The target is a maximum zone-centre phonon frequency without LO shift of 256 cm⁻¹, within 20 cm⁻¹, among 11 crystals of space group R-3m. Each candidate is calculated in turn with MACE-MPA-0, using MACE 0.3.16. Earlier calculations give the mean nearest-neighbour distance of each candidate, as listed below.

```
candidate,mean nearest-neighbour distance (Å)
Nb4AlN5,2.156
KLuS2,2.833
YSc4N5,2.291
Sn2SO3,2.209
CoMoSi4,2.332
RhRu,2.705
SnPb4Te3S2,3.133
Zr4NbN5,2.281
Ti4VN5,2.099
Zr2Co3Os,2.635
GaIn3Cd2O8,2.125
```

Among crystals of space group R-3m, a larger mean nearest-neighbour distance has mostly gone with a lower maximum zone-centre phonon frequency without LO shift in earlier results, and the search uses this to choose. The first candidate is Ti4VN5, with a maximum zone-centre phonon frequency without LO shift of 549 cm⁻¹. Too high a value calls for a larger mean nearest-neighbour distance. The candidate Zr2Co3Os, with 2.635 Å, is calculated next and gives 269 cm⁻¹. Here the crystal that was looked for is found, and no further candidates are needed.